The goal is a crystal with an elastic constant C11 of 155 GPa, within 2 GPa, from a pool of 9 crystals with the Heusler structure that contain nickel. Calculations with PBEsol, run in GPAW, check the candidates one by one.

Earlier calculations give the mean nearest-neighbour distance of each candidate, as listed below.

```
candidate  mean nearest-neighbour distance (Å)
Ni2AgGe                                 2.5476
AlGaNi2                                 2.4884
Co2NiGe                                 2.4271
MgGaNi2                                 2.5337
AlNi2Ag                                 2.5429
MnGaNi2                                 2.4796
ZnNi2Ge                                 2.4793
Al2NiRu                                 2.5331
MgNi2Sn                                 2.6359
```

Among crystals with the Heusler structure that contain nickel, a larger mean nearest-neighbour distance has mostly gone with a lower elastic constant C11 in earlier results, and the search uses this to pick candidates.

We begin with MnGaNi2. Its elastic constant C11 comes out as 190 GPa. The value is above the target, so the next choice is MgGaNi2, with a larger mean nearest-neighbour distance of 2.5337 Å, and it gives 156 GPa. That matches the target of 155 GPa within the tolerance, so the search ends with this crystal.